Which of 10 crystals of three elements gives a band gap of 4.9 eV? We accept results within 0.1 eV. Calculations use PBE+D3(BJ) in CP2K, one candidate at a time. Before these calculations, all structures had been relaxed with r2SCAN.

The mean atomic mass is already known for every candidate. It is listed below.

<table>
<tr><th>candidate</th><th>structure</th><th>mean atomic mass (u)</th></tr>
<tr><td>Mg2Ge3O8</td><td>C2/m</td><td>30</td></tr>
<tr><td>Al2In3Sb5</td><td>C2</td><td>101</td></tr>
<tr><td>Cu3Ag3Sn2</td><td>P4mm</td><td>94</td></tr>
<tr><td>K5NaS3</td><td>P-62m</td><td>35</td></tr>
<tr><td>Al2InSb3</td><td>Imm2</td><td>89</td></tr>
<tr><td>LiInS2</td><td>I-42d</td><td>46</td></tr>
<tr><td>AlGa4As5</td><td>R3m</td><td>68</td></tr>
<tr><td>MgSiO3</td><td>P2_1/c</td><td>20</td></tr>
<tr><td>Ca4P2O</td><td>I4/mmm</td><td>34</td></tr>
<tr><td>Zn3SeS2</td><td>P3m1</td><td>57</td></tr>
</table>

We pick candidates using earlier results for crystals of three elements. In that group, a higher mean atomic mass mostly means a smaller band gap. We start with Ca4P2O. The result is 1.2 eV. Since the value is too low, we look for a lower mean atomic mass. MgSiO3 has 20 u. It gives 4.9 eV. This crystal matches the target within the tolerance. The search is done.